Solution: choosing the biaxial strain in the (10-10) plane that gives W5Ge3 (P6_3/mcm) its wanted mean nearest-neighbour distance

Problem: at which biaxial strain in the (10-10) plane does the mean nearest-neighbour distance of W5Ge3 (P6_3/mcm) reach 2.5380 Å, within 0.0008 Å? Calculations with PBEsol in the unnamed plane-wave code answer this. The setting must be one of -1, -0.5, 0, +0.5 and +1 %, as no other runs are possible.

At 0 %, the first run gives 2.5494 Å. Next step: -1 %, chosen because the value is too high and stretching a crystal usually moves its atoms apart. This run gives 2.5379 Å. This meets the target: -1 % gives 2.5379 Å, after two runs.